Finding the share of As replaced by Sb that gives ZnAlAsSe (R3m) the wanted density

The task is to find out at which share of As replaced by Sb the density of ZnAlAsSe (R3m) equals 4.54 g/cm³, within 0.01 g/cm³, using calculations with PET-MAD-S 1.6 in UPET. The available settings are 0, 33.3, 66.7 and 100 %, and runs can only be done at these values.

The calculation at 100 % comes first and gives 4.63 g/cm³. Here is what we know so far: the first run used the end of the range, and its value is too high. The remaining settings all lie on one side of it. Trying 66.7 % next, we get 4.59 g/cm³.

The linear estimate from the last two runs is about 25 %. The closest setting we can use is 33.3 %, which gives 4.54 g/cm³. We have hit the target of 4.54 g/cm³ closely enough, so no more runs are needed. In total the search took three runs.